Finding the biaxial strain in the (100) plane that gives Ca2SiO4 (I4/mmm) a chosen volume per atom

The question here is at which biaxial strain in the (100) plane the volume per atom of Ca2SiO4 (I4/mmm) reaches 10.361 Å³, to within 0.020 Å³. We answer it with r2SCAN+D4 calculations in the unnamed plane-wave code. The runs are restricted to -1, 0, +1 and +2 %. No other settings can be used.

A first calculation at 0 % yields 10.499 Å³. The value so far is too high. Since stretching a crystal usually gives it more volume, the next run moves to -1 %, which gives 10.367 Å³. This meets the target of 10.361 Å³ within the tolerance, so no further runs are needed.